A formation energy of -0.537 eV/atom, with a tolerance of 0.070 eV/atom, is to be found among 14 crystals of four elements. Each candidate is calculated separately with PBE+D3 in SIESTA 5.4.2. The following table lists the previously calculated mean nearest-neighbour distance of each candidate.

| candidate | structure | mean nearest-neighbour distance (Å) |
|---|---|---|
| In3Sb3SeS8 | Cm | 2.6594 |
| Ba3In2S3O3 | Imm2 | 2.4336 |
| BiSbTe2Se | P2_1/m | 3.0274 |
| Al2BAsP2 | I-4m2 | 2.2452 |
| MgZnGe2O6 | R3 | 1.9279 |
| AlGaIn2Sb4 | Cm | 2.7271 |
| Cd3HgTeS3 | Cm | 2.5806 |
| Ga7InSe4S4 | Cm | 2.4351 |
| AlGaIn2As4 | Cm | 2.5225 |
| InAuTeSe | P3m1 | 2.6688 |
| AlInP6O18 | P1 | 1.5739 |
| CdBiBrO2 | P2_1/m | 2.3310 |
| AlGaIn2P4 | Cm | 2.4255 |
| MgZnAsF | P-6m2 | 2.3753 |

Earlier results for crystals of four elements indicate that those with a larger mean nearest-neighbour distance mostly have a higher formation energy, and the choice was guided by this.

1. The search begins with CdBiBrO2. Its formation energy comes out as -1.203 eV/atom.
2. The value is too low. A candidate with a larger mean nearest-neighbour distance, In3Sb3SeS8 at 2.6594 Å, was calculated next and yields -0.532 eV/atom.

The result lies within tolerance, so this is the crystal being searched for.